# Ta4Co6CuRh (Cm): finding the biaxial strain in the (100) plane that gives the wanted density

Which biaxial strain in the (100) plane brings the density of Ta4Co6CuRh (Cm) to 13.905 g/cm³, give or take 0.020 g/cm³? The calculations below, done with PBEsol in the unnamed plane-wave code, settle it. As for the grid, it covers -2.4, -1.6, -0.8 and 0 % and nothing in between, since no other settings could be run.

Starting at 0 %, the result is 13.526 g/cm³. Given that stretching a crystal usually lowers its density and that the result is too low, -0.8 % is next. That run returned 13.652 g/cm³. A straight line through the last two runs reaches the target at about -2.41 %. The nearest available setting is -2.4 %, which gives 13.893 g/cm³. Close enough: the result is within tolerance, and three runs were needed in total.